### Matching a target band gap within crystals that contain germanium

The question is which of 13 crystals that contain germanium reaches a band gap of 0.432 eV, within 0.040 eV. Each candidate is calculated in turn, with LDA in Elk. The crystal structures were relaxed beforehand with r2SCAN+rVV10, a different method. The candidates, with their known mean atomic mass:

| candidate | structure | mean atomic mass (u) |
|---|---|---|
| CdGeSe | P3m1 | 88.0 |
| HgGeSe | P3m1 | 117.4 |
| Ge2Sb2Te5 | P-3m1 | 114.1 |
| Ge2SeS | Pmn2_1 | 64.1 |
| Ge2TeSe | Pmn2_1 | 88.0 |
| Ge2Sn2Te2SeS | Pm | 93.6 |
| GeO | P4/nmm | 44.3 |
| Ge4Te2SeS | Pm | 82.1 |
| Ga2Ge2Te5 | P-3m1 | 102.5 |
| GeSnTe4 | P-3m1 | 117.0 |
| GeSnO3 | R-3 | 47.9 |
| Ge2Sn2Te3Se | Pm | 105.6 |
| GeSnO2 | P4/nmm | 55.8 |

For crystals that contain germanium, earlier results link mean atomic mass and band gap. A higher mean atomic mass mostly comes with a smaller band gap. The choice below follows this.

1. The first candidate, CdGeSe, gives 0.000 eV.
2. The last result is too low, so the search moves to a lower mean atomic mass. Ge2SeS (64.1 u) gives 0.920 eV.
3. A straight line through the last two results puts the target at a mean atomic mass of about 76.8 u. Of the candidates left, Ge4Te2SeS comes nearest with 82.1 u, and it gives 0.420 eV.

It matches 0.432 eV within the tolerance. The search ends with this crystal.